Search among crystals of space group R3 that contain sulfur for a target band gap

Among 14 crystals of space group R3 that contain sulfur, a crystal with a band gap of 2.364 eV, within 0.060 eV, is sought. Calculations with HSE06@PBE in GPAW are carried out for one candidate after another. The structures used here were obtained beforehand by relaxation with PBEsol.

The mean atomic mass of each candidate is already known and is listed below.

```
candidate  mean atomic mass (u)
Zn3TeS2                    64.6
Au6AsPS6                  105.7
Mg6TeSeS4                  40.1
Ag6BiPS6                   77.1
Zn6TeSeS4                  60.6
Ag6AsPS6                   67.5
Al3InS6                    38.8
NbAgS3                     59.4
ZnCdSi2S6                  42.6
Cd6TeSeS4                  84.1
AlGa3S6                    42.9
Zn3SeS2                    56.5
MgHgSi2S6                  47.3
AlIn3S6                    56.4
```

The choice was guided by earlier results for crystals of space group R3 that contain sulfur, in which the band gap is mostly smaller where the mean atomic mass is higher.

The search begins with Zn3TeS2, which gives 2.022 eV.

A crystal with a lower mean atomic mass is required, as the last value is too low. AlIn3S6, whose mean atomic mass is 56.4 u, yields 1.937 eV.

With AlIn3S6, the search moves away from the target, contrary to the rule of thumb. The mean atomic mass is therefore not decisive on its own. The search is continued. A crystal with a lower mean atomic mass is required, as the last value is too low. AlGa3S6, whose mean atomic mass is 42.9 u, yields 2.067 eV.

With the result too low, Al3InS6 is taken next, as its mean atomic mass of 38.8 u is lower. It gives 3.130 eV.

A straight line through the last two results puts the target at a mean atomic mass of about 41.8 u. Of the remaining candidates, ZnCdSi2S6 comes closest (42.6 u), and it gives 2.381 eV.

The search ends with ZnCdSi2S6, which gives 2.381 eV. Five runs were needed.